### Screening crystals that contain lithium for a target band gap

I search 11 crystals that contain lithium for a band gap of 1.372 eV, within 0.200 eV, calculating each candidate in turn with PBE in FLEUR MaX-R8.1. The geometries come from a prior relaxation carried out with PBEsol. The table below lists the mean atomic mass of each candidate, which is already known.

```
candidate     structure  mean atomic mass (u)
LiAg2Sb         Heusler                  86.1
Li2AgPb           F-43m                  82.2
Na2LiScF6         Fm-3m                  21.2
Li5BiO            F-43m                  37.1
Li2LaIn         Heusler                  66.9
Li2SbPO6            R-3                  26.3
NaLi2H3           P-3m1                   6.6
Li2InPt           F-43m                  80.9
LiCoO2           P6_3mc                  24.5
LiPrSO           P4/nmm                  49.0
Li2Se      antifluorite                  31.0
```

The choice follows what earlier results show for crystals that contain lithium, namely that the band gap tends to fall as the mean atomic mass rises.

My first run is for Li2Se, and the result is 2.957 eV. That is too high, so I take a crystal with a higher mean atomic mass next: LiPrSO, whose mean atomic mass is 49.0 u. It gives 0.000 eV. Linear estimate from the last two runs: a mean atomic mass of about 40.6 u. Of those left, Li5BiO (37.1 u) is nearest and gives 0.168 eV. After three runs, I stopped the search at this point. The results so far and the rule guiding the search place the wanted crystal at a mean atomic mass between 31.0 u and 37.1 u, yet none of the candidates I have not tried falls in that interval. The closest result was that of Li5BiO, at 0.168 eV.